For LaPd2Ge2 (I4/mmm), the task is to tune the strain along [100] under uniaxial stress until the density is 8.242 g/cm³, within 0.006 g/cm³. Each setting is calculated with SevenNet-0 in SevenNet. Only the settings 0, +1, +2 and +3 % are available for runs.

A first run at +3 % yields 8.226 g/cm³.

Our current value was too low. Physics helps here: stretching a crystal usually lowers its density. That fixes the side of the next setting, +2 %, and the run there gave 8.257 g/cm³. Settings +2 % and +3 % sit next to each other and their results enclose the target of 8.242 g/cm³. Neither is close enough to count. The nearer one is +2 %, which gave 8.257 g/cm³. Drawing a straight line between the two results, the target would be met at roughly +2.5 %.